Using PBE in FLEUR, we look for the biaxial strain in the (001) plane that gives Li4BrCl3 (C2/m) a band gap of 5.598 eV, within 0.010 eV. The geometry of each crystal comes from an earlier relaxation with PBEsol, which is a different method from the one used here. Only a discrete set of settings can be examined here, namely -1.5, 0, +1.5 and +3 %.

The search starts at 0 %, where the calculation gives 5.636 eV.

Since the value is too high and a single run gives no direction, a further run follows at +3 %. It gives 5.490 eV.

Since the target falls between the results at 0 % and +3 %, we choose +1.5 %, which lies between them, and obtain 5.570 eV.

Here the search finds no suitable setting. The target of 5.598 eV falls between the results for 0 % and +1.5 %, yet both miss it by more than the tolerance. The best available choice is +1.5 %, with 5.570 eV. Linear interpolation between the two results suggests the target would be met at about +0.9 %.